**Share of Cd replaced by Mg required for a given lattice parameter b of CdTe (wurtzite)**

This section determines the share of Cd replaced by Mg required for CdTe (wurtzite) to reach a lattice parameter b of 7.8972 Å within 0.0020 Å. All runs were performed in UPET 0.3.1 at the PET-OMAD-S level. No settings other than 0, 25, 50, 75 and 100 % are accessible in the calculations.

The first run, at 0 %, gave 7.9404 Å. A value that was too high was obtained with the first run, which used an extreme setting. Settings on one side only are left to be tried. 50 % was run next and yielded 7.9085 Å. From a straight line through the last two points, the target is expected at approximately 68 %, so the nearest available setting, 75 %, was used next, giving 7.9018 Å. A straight line through the last two runs reaches the target at about 92 %. The nearest available setting, 100 %, gave 7.8960 Å. The target of 7.8972 Å is thereby met within the tolerance, and the search was stopped.